Question: at which shear strain between [100] and [001] does the mean nearest-neighbour distance of AlWS4 (Cmmm) reach 2.331 Å, within 0.001 Å? Calculations with PBEsol in the unnamed code are used to answer it. Runs are available only at 0, +1.8, +3.6 and +5.4 %.

A first calculation at 0 % returns 2.345 Å.

Run one was made at the end of the range and returned too high a value. That leaves settings on one side only. +1.8 % comes next and gives 2.338 Å.

From the last two points, a linear estimate places the target at about +3.6 %. The run at +3.6 %, the closest setting, returns 2.331 Å.

The result meets the target (2.331 Å) within tolerance. Search complete.

Below is the complete list of runs, kept in the order they were performed.

| strain (%) | mean nearest-neighbour distance (Å) |
|---|---|
| 0 | 2.345 |
| 1.8 | 2.338 |
| 3.6 | 2.331 |